We searched 17 crystals of space group Imm2 for a maximum zone-centre phonon frequency without LO shift of 522 cm⁻¹ within 20 cm⁻¹, running PET-MAD-S 1.6 in UPET 0.3.1 on one candidate at a time.

From earlier calculations, the candidates had the following values of mean nearest-neighbour distance:

| candidate | mean nearest-neighbour distance (Å) |
|---|---|
| RbLiGe2 | 2.699 |
| GeSb2Te3Se | 2.775 |
| Si7GeSn2 | 2.428 |
| Be4HgSe4S | 2.256 |
| Nb2CS | 2.341 |
| GaB2P3 | 2.035 |
| MgBe4Se4S | 2.246 |
| ZnCd2Te3 | 2.712 |
| Hf2Nb3SiCN3 | 2.234 |
| GeSnC14 | 1.605 |
| Mg2Zn3Te4Se | 2.643 |
| ZnCdHgTe3 | 2.749 |
| ZrHfNbN3 | 2.235 |
| TaNbSb2 | 2.797 |
| Ta2NbWO8 | 1.992 |
| Al2B3As2P3 | 2.108 |
| AlGaInSb3 | 2.699 |

We relied on a trend seen earlier for crystals of space group Imm2, where those with a larger mean nearest-neighbour distance mostly had a lower maximum zone-centre phonon frequency without LO shift.

1. First, Mg2Zn3Te4Se was calculated and gave 315 cm⁻¹.
2. The value fell short of the target, so we moved to a smaller mean nearest-neighbour distance and took Si7GeSn2 (2.428 Å), which gave 480 cm⁻¹.
3. A straight line through the last two results put the target at a mean nearest-neighbour distance of about 2.373 Å. Of those left, Nb2CS came nearest, at 2.341 Å, and gave 527 cm⁻¹.

This was the crystal being looked for, and the search ended there.